## Finding the biaxial strain in its plane at which Bi5SbTe8Se (single layer) reaches a target ionisation energy

The question is at which biaxial strain in its plane the ionisation energy of Bi5SbTe8Se (single layer) reaches 5.276 eV, within 0.010 eV. We answer it with revPBE+D3(BJ) calculations in PySCF. We used structures already relaxed with r2SCAN and did not relax them again. Any run has to use one of -2, -1, 0, +1 and +2 %. Settings in between are not available.

Starting from 0 %, we obtain 5.219 eV. That is too low. One run does not tell us which way to go, so we try +2 % next and get 5.330 eV. A linear estimate through the last two runs points to about +1.0 %. We run the nearest setting, +1 %, and obtain 5.273 eV. This is close enough to 5.276 eV, within the tolerance. The search ends after three runs.